I looked for a crystal among 13 crystals that contain cadmium with a minimum direct gap of 1.661 eV, within 0.060 eV, calculating the minimum direct gap for one candidate at a time with SCAN in GPAW. All calculations used structures that had previously been relaxed with PBE. The mean atomic mass of each candidate is already known and is listed in the following table.

```
candidate           mean atomic mass (u)
MgCdSe2 (R3m)                       73.7
Zn3CdSe2S2 (P3m1)                   66.3
BeCdTeSe (P3m1)                     82.0
CdPbTe2 (P3m1)                     143.7
In2CdSe4 (spinel)                   94.0
Cd3PbTe2Se2 (Pm)                   119.7
Zn2CdHgS4 (P3m1)                    71.5
Cd2TeSe (P3m1)                     107.8
MgCd3S4 (Amm2)                      61.2
Ga2CdO4 (spinel)                    45.1
BaCdCl2F2 (R-3m)                    59.8
Cd2TeSe (R3m)                      107.8
ZnCd3Te2Se2 (P3m1)                 102.0
```

Among crystals that contain cadmium, a higher mean atomic mass has mostly gone with a smaller minimum direct gap in earlier results, and I chose candidates accordingly. Starting with BaCdCl2F2, I obtain 3.632 eV. Because this is too high, I picked Cd3PbTe2Se2 next, with a higher mean atomic mass (119.7 u). The calculation yields 1.236 eV. To raise the result, I turned to Cd2TeSe (P3m1), which has a lower mean atomic mass of 107.8 u. Its result is 0.475 eV. The result for Cd2TeSe (P3m1) moved away from the target, contrary to the rule of thumb, so the mean atomic mass is clearly not the only factor. I continued the search from here. To raise the result, I turned to MgCdSe2, which has a lower mean atomic mass of 73.7 u. Its result is 1.702 eV. With this result, the crystal meets the target value 1.661 eV, and no further candidates were needed.